Using GPAW with PBE, I searched for the share of Si replaced by Sn at which the bulk modulus of Mg2Si (antifluorite) comes to 51 GPa, within 1 GPa. For this check, the available settings are 0, 25, 50 and 75 %, so the answer has to come from one of those.

First run at 75 %: 44 GPa. The value from the first run is too low, and that run used the end setting of the range. So the only settings worth trying are on the opposite side. With 25 % the result is 51 GPa. That meets the target of 51 GPa within the tolerance. The search is finished.